Search of crystals that contain beryllium for a target maximum atomic spin moment

This memo records a search among 10 crystals that contain beryllium for a maximum atomic spin moment of 6.73 μB within 0.10 μB, calculating one candidate at a time with PBE+U in VASP. Volume per atom for each candidate, from earlier calculations:

```
candidate    structure  volume per atom (Å³)
BaBe2FeO4        P-62c                 12.51
NaVBe4O7        P6_3mc                  8.48
VCrBeO4         P2_1/c                  9.70
Be3Fe8CoO16      P-4m2                  9.95
BeNi2O4         spinel                  8.80
CsBeNiF6          Imma                 13.26
NaMnBe3F9        P-6c2                 12.90
V2BeO4          P2_1/c                  9.87
EuZn4Be4Al4       C2/m                 15.46
RbBe3FeF9           P1                 14.28
```

Earlier results for crystals that contain beryllium show that a larger volume per atom mostly goes with a larger maximum atomic spin moment. This guides the choice among crystals that contain beryllium.

Starting with VCrBeO4, the calculated maximum atomic spin moment is 2.94 μB. The result is below the target, so the next candidate has a larger volume per atom: RbBe3FeF9, at 14.28 Å³. It gives 3.80 μB. To raise the value, a crystal with a larger volume per atom is taken: EuZn4Be4Al4, at 15.46 Å³. Its result is 6.69 μB. This crystal satisfies the requirement, so no further candidates are checked. Total: three runs.